### A search among single layers for a chosen electron affinity

Goal: an electron affinity of 3.90 eV, to within 0.10 eV. The candidates are 13 single layers. HSE06@PBE calculations in GPAW 26.7.0 are run for one at a time. Each crystal structure was first relaxed with r2SCAN+rVV10, then used in these calculations.

Earlier calculations give the band gap of each candidate. The table lists them.

| candidate | band gap (eV) |
|---|---|
| Hg2MoO4 | 3.529 |
| MgH2O2 | 4.973 |
| SnPHO3 | 5.108 |
| MgSnP2S6 | 2.596 |
| GeSnSeS | 1.393 |
| Sn2TeSe | 1.273 |
| TlI | 3.380 |
| SiC | 3.377 |
| GeSnS3 | 2.691 |
| MoSe2 | 1.939 |
| Ge2Sb2Se5 | 0.892 |
| PbBr2 | 3.607 |
| GeBiSbTe4 | 1.211 |

Among single layers, a larger band gap mostly goes with a smaller electron affinity. Earlier results show this. We use it to pick the next candidate. Candidate one is MgH2O2. Its calculated electron affinity is 0.95 eV. The value is below the target. Next is GeBiSbTe4, with a smaller band gap of 1.211 eV. It gives 3.96 eV. That is close enough to 3.90 eV. The search ends after two runs.